Target: density of states near the Fermi level of 0.64 states/eV per atom, tolerance 0.02 states/eV per atom. Candidates: 13 films with (010) faces. Method: PBEsol. Program: CP2K 2026.2. Calculations are made one candidate at a time. Table: mean nearest-neighbour distance of each candidate, taken from earlier calculations.

```
candidate        crystal structure                     film  mean nearest-neighbour distance (Å)
PdPtSi2(010)                P2_1/m                    7.1 Å                                2.387
SiC3N4(010)                      –  11 Å, Si at the surface                                1.459
HfTi2CN2(010)                 Immm                    4.4 Å                                2.106
VSn2(010)                     Fddd                    7.1 Å                                2.683
TiNbSi2(010)                     –   8 Å, Nb at the surface                                2.618
NiP(010)                      Pbca                   10.3 Å                                2.212
Si3Ge4Sn2C(010)               Imm2                    7.9 Å                                2.344
TiGe2(010)                    Fddd                   10.7 Å                                2.618
HfTiSi2(010)                     –   8 Å, Hf at the surface                                2.623
VRuO4(010)                    Cmmm                    6.6 Å                                1.836
CoAgAs4(010)                P2_1/c                    6.0 Å                                2.307
Ru2SiGe(010)                Pmn2_1                   11.7 Å                                2.452
TiPtSi2(010)                Pmn2_1                   10.9 Å                                2.496
```

The choice is guided by earlier results for films with (010) faces: in these, the density of states near the Fermi level is mostly higher where the mean nearest-neighbour distance is larger.

Starting with CoAgAs4(010), the calculation yields a density of states near the Fermi level of 0.28 states/eV per atom.

Since the value falls short of the target, the search moves to a larger mean nearest-neighbour distance. VSn2(010), at 2.683 Å, gives 0.93 states/eV per atom.

From a linear estimate, the target corresponds to a mean nearest-neighbour distance near 2.515 Å. TiPtSi2(010), with 2.496 Å, is the nearest remaining choice and gives 0.52 states/eV per atom.

The value is too low. HfTiSi2(010), with its larger mean nearest-neighbour distance of 2.623 Å, is calculated next and yields 0.66 states/eV per atom.

The value lies within the tolerance around the target of 0.64 states/eV per atom, so this crystal is the one sought.